Among 13 films that contain phosphorus, a crystal is sought whose electron affinity lies within 0.1 eV of 3.7 eV. The electron affinity is obtained candidate by candidate from PBEsol calculations in SIESTA. The candidates and their mean nearest-neighbour distances, as known from earlier calculations, are summarised below.

```
candidate,crystal structure,film,mean nearest-neighbour distance (Å)
RbBa2PCl2(11-20),P-6m2,6.7 Å,3.04
K2Sn2AsP(10-10),–,"7 Å, P at the surface",2.82
In2SbP(11-20),R3m,6.7 Å,2.63
TlSbPBr(11-20),R3m,4.0 Å,2.74
Ga2PN(11-20),P3m1,5.3 Å,2.02
AlP(10-10),wurtzite,13.5 Å,2.35
ZnCdPF(11-20),P-6m2,8.1 Å,2.33
SrLi4P2(10-10),R-3m,6.1 Å,2.49
ZnSiAsP(11-20),–,"8 Å, As at the surface",2.32
GaInP2(11-20),P3m1,6.0 Å,2.40
Zn2PI(11-20),P3m1,8.1 Å,2.39
Cs2TiPCl(11-20),P-6m2,6.4 Å,2.96
Zn2Si2BiAsP2(11-20),–,"8 Å, Bi at the surface",2.37
```

Within films that contain phosphorus, earlier results suggest that the electron affinity is mostly smaller where the mean nearest-neighbour distance is larger. The candidates are chosen with this in mind.

The search started from ZnSiAsP(11-20), for which the calculated electron affinity is 4.7 eV. Because the result is too high, a candidate with a larger mean nearest-neighbour distance followed, namely In2SbP(11-20) with 2.63 Å. The calculated value is 4.4 eV. As the value is too high, the search moved to a larger mean nearest-neighbour distance, taking K2Sn2AsP(10-10) (2.82 Å). The outcome was 2.5 eV. The last two results, taken on a straight line, point to a mean nearest-neighbour distance of approximately 2.70 Å. This is best matched among the remaining crystals by TlSbPBr(11-20), with 2.74 Å. The result was 3.7 eV. This identifies the crystal sought, and no further candidates need to be examined.